Here, PET-OMat-S calculations in UPET 0.3.1 locate the thickness of a film with (001) faces that gives Zr3CN2 (Immm) a surface energy of 2.095 J/m² to within 0.006 J/m². Only the settings 4.9, 9.8, 14.6 and 19.5 Å are available for this search.

At 4.9 Å, the first calculation gives 2.350 J/m².

The first result, from a setting at the end of the range, lies above the target. The remaining settings all lie on one side, and the search picks 9.8 Å from them. This run returns 2.096 J/m². This meets the target of 2.095 J/m² within the tolerance, so no further run follows.